This section describes how I searched for the strain along [100] under uniaxial stress at which the volume per atom of Ba2Ge (Pnma) equals 38.945 Å³ within 0.010 Å³, with calculations at the SevenNet-l3i5+D3(BJ) level in SevenNet. Only -1, 0, +1 and +2 % can be used as settings.

The first run, at 0 %, gives 38.758 Å³. At this point the result was too low. It is known that stretching a crystal usually gives it more volume, so the next run used +2 % and gave 38.944 Å³. The value is within the tolerance, so the search was complete after two runs.